The task was to determine at which number of layers GeSe (Pnma) has an ionisation energy of 4.659 eV to within 0.007 eV. I answered it with HSE06@PBE runs in GPAW 26.7.0. I took the structures from an earlier relaxation at the rev-vdW-DF2 level. Calculations can be carried out at 1, 2, 3 and 4 layers and at no other setting.

Starting point: 3 layers, result 4.766 eV. With the value too high and only one run done, I chose 2 layers as a probe. It gave 4.757 eV.

The last step went the right way but not far enough, so I ran 1 layer next. It gave 4.663 eV. The result lies within the tolerance of the target, so no further runs are needed.

The table below lists all runs described above in the order in which I made them.

| layers | ionisation energy (eV) |
|---|---|
| 3 | 4.766 |
| 2 | 4.757 |
| 1 | 4.663 |